We searched among 10 crystals of 5 elements for one with a shear modulus of 117.6 GPa, within 4.0 GPa, calculating the shear modulus with PET-OMat-S in UPET 0.3.1 for one candidate at a time. The candidates and their mean nearest-neighbour distance, taken from earlier calculations, are summarised in the following table.

| candidate | structure | mean nearest-neighbour distance (Å) |
|---|---|---|
| Ti3CoPt2Si2Ge | Amm2 | 2.4334 |
| SrCaTaAlO6 | F-43m | 2.0901 |
| In2B2SbAsN2 | R3m | 1.8731 |
| Hf2Ta2NbCN4 | Cm | 2.1789 |
| TaNbVC2N | Pm | 2.0858 |
| Al2In2SbAs2P | Cmmm | 2.7242 |
| Ti2Al2CoNiRh2 | Cmmm | 2.5813 |
| AlGaIn2Sb2As2 | Pmm2 | 2.6197 |
| GaInCd4Ag2Se8 | Amm2 | 2.5967 |
| ZrWSn2Se4S4 | C2/m | 2.5526 |

Among crystals of 5 elements, earlier results indicate that a larger mean nearest-neighbour distance is mostly accompanied by a lower shear modulus. This relation was used to select the next candidate.

We began with Al2In2SbAs2P, for which the calculation yields 20.2 GPa. The value falls short of the target, and we therefore selected TaNbVC2N, whose mean nearest-neighbour distance of 2.0858 Å is smaller. Its calculation gives 118.0 GPa. This candidate is accordingly the crystal in question, which brought the search to an end.